The aim is to find the share of Si replaced by Sn at which the mean nearest-neighbour distance of Si3Ge3N8 (P-6) reaches 1.773 Å, within 0.007 Å. Calculations with rev-vdW-DF2 in CP2K 2026.2 are used to answer this. The choice is limited to 0, 33.3, 66.7 and 100 %, because runs were possible only at these settings.

The search begins at 66.7 %, and the result there is 1.856 Å. The value is too high. Since a single run does not show the direction, a second run follows at 100 %, giving 1.922 Å. A straight line through the last two runs reaches the target at about 25 %. The nearest available setting is 33.3 %, which gives 1.813 Å. From a straight line through the last two runs, the target should be reached near 9 %. The run at 0 %, the nearest available setting, gives 1.775 Å. The result lies close enough to 1.773 Å to count as a match, and the search stopped here.